In this example we had 13 crystals of space group P4/mmm that contain cadmium and wanted to find one with a mean nearest-neighbour distance of 3.297 Å, within 0.030 Å. We calculated the mean nearest-neighbour distance with PBE in VASP, one candidate at a time. The table below lists the mean atomic mass of each candidate, which was already known before the search.

```
candidate,mean atomic mass (u)
GaCd2Ni3,78
NaEuCd2,100
Cs2CdPbCl6,80
Ca2CdSnS4,55
CdGe3Te2S2,81
LiCd,60
Li4Cd2PdSn,60
MgCdAg2,88
Mg2CdPI3,82
CdPt5As,166
Cd2Fe6CN,59
BaCaCd2O4,58
Rb2CdSnBr6,88
```

From earlier results we knew that, for crystals of space group P4/mmm that contain cadmium, the mean nearest-neighbour distance mostly rose with the mean atomic mass. So when we needed a larger mean nearest-neighbour distance, we looked at candidates with a higher mean atomic mass.

As the first candidate we took BaCaCd2O4. The result was 2.347 Å. Since the value was too low, the next candidate needed a higher mean atomic mass. We took NaEuCd2 (100 u), which gave 3.306 Å. Its result fell within the tolerance of the target, and we ended the search after two runs.